Target: an in-plane stress of 3.79 GPa (tolerance 0.50 GPa) for PdPtIr2Si4 (Pm), adjusted through the biaxial strain in the (001) plane. Method: r2SCAN, VASP 6.6.1. Within this data set, the setting takes the values -1.6, -0.8, +0.8 and +1.6 % only.

The search starts at +0.8 %, with a result of 2.81 GPa. The result is too low. The side of the next step is fixed by the fact that more stretching needs more tensile stress, and the run at +1.6 % gave 5.38 GPa. The results at the neighbouring settings +0.8 % and +1.6 % enclose the target of 3.79 GPa, and both miss it by more than the tolerance. The closest value, 2.81 GPa, belongs to +0.8 %. Linear interpolation places the target near +1.11 %.